Which biaxial strain in the (111) plane gives HgSe (zinc blende) the wanted volume per atom

Search over the biaxial strain in the (111) plane for HgSe (zinc blende), target volume per atom 29.77 Å³, tolerance 0.09 Å³. Method PBE, program unnamed. Only the following settings are open for runs: -2.4, -1.2, 0, +1.2 and +2.4 %.

The first calculation, at 0 %, yields 30.67 Å³.

Value too high at this point. Because stretching a crystal usually gives it more volume, the correction points toward -2.4 %. Run at -2.4 %: 29.80 Å³. That meets the target 29.77 Å³ within tolerance. Search stopped after two runs.